## Matching a set band gap within crystals with the rock-salt structure that contain oxygen

For 9 crystals with the rock-salt structure that contain oxygen, the question is which one has a band gap of 5.3 eV, give or take 0.2 eV. The band gap of each candidate is calculated in turn with HSE06 in VASP 6.6.1. The geometries come from an earlier relaxation with r2SCAN.

Known values of mean atomic mass for all candidates are listed here.

| candidate | mean atomic mass (u) |
|---|---|
| SrO | 52 |
| MgO | 20 |
| HgO | 108 |
| CaO | 28 |
| NiO | 37 |
| ZnO | 41 |
| PbO | 112 |
| PdO | 61 |
| BaO | 77 |

Among crystals with the rock-salt structure that contain oxygen, a higher mean atomic mass has mostly gone with a smaller band gap in earlier results, and the search uses this as a guide.

The first candidate is HgO, and its band gap comes out as 0.0 eV. Since the value is below the target, a candidate with a lower mean atomic mass is chosen: ZnO, at 41 u. Its result is 2.7 eV. With the result too low, MgO follows, having a lower mean atomic mass of 20 u. It gives 6.5 eV. Drawing a straight line through the last two points, the target lies near a mean atomic mass of 27 u. The closest candidate left is CaO, at 28 u, with a result of 5.3 eV. The search ends here, since this crystal meets the target of 5.3 eV.